The aim is to find the biaxial strain in the (0001) plane at which HfWN2 (P-6m2) has a strain normal to the plane of 0.8 % to within 0.2 %, using r2SCAN in VASP. We can carry out calculations at -2.4, -1.2, +1.2 and +2.4 %, and at no other settings.

A first calculation at +2.4 % yields -2.2 %.

So far the result is too low, and a crystal that is stretched in a plane usually gets thinner across it. That points to -1.2 %, which gives 0.9 %.

Close enough to 0.8 %, so the search is complete.